### A search through crystals that contain oxygen for a specific band gap

To find which of 8 crystals that contain oxygen has a band gap of 3.712 eV within 0.200 eV, I calculated the band gap for one candidate at a time with AM05 in ABINIT 10.8.3. Before these calculations, the structures had been relaxed with a different method, PBE.

Here are the candidates with their mean atomic mass, which is known beforehand.

| candidate | mean atomic mass (u) |
|---|---|
| KNbO3 (cubic perovskite) | 36.00 |
| SiO2 (P4_2/mnm) | 20.03 |
| YAlO3 (I4/mcm) | 32.78 |
| LaNbO4 (P-4m2) | 49.30 |
| LiScNb2O6 (P4/mmm) | 33.37 |
| PbAs2O6 (P-31m) | 50.34 |
| MoO3 (P4/nmm) | 35.99 |
| ZrTiSi2O8 (P1) | 26.94 |

For crystals that contain oxygen, previous results suggest that the mean atomic mass and the band gap tend to move in opposite directions. So a candidate with a higher mean atomic mass is likely to have a smaller band gap.

The calculation for MoO3, the first candidate, gives 0.000 eV. The result is below the target, so I moved to a crystal with a lower mean atomic mass, namely SiO2 (20.03 u). That gives 5.023 eV. A linear estimate from the last two results suggests a mean atomic mass of about 24.20 u. Among those left, ZrTiSi2O8 is closest with 26.94 u. Its result is 4.116 eV. Fitting a straight line to the last two results gives a mean atomic mass of about 30.02 u. The remaining candidate closest to that is YAlO3 (32.78 u), and it comes out at 3.672 eV. So this crystal is the one, found after four runs.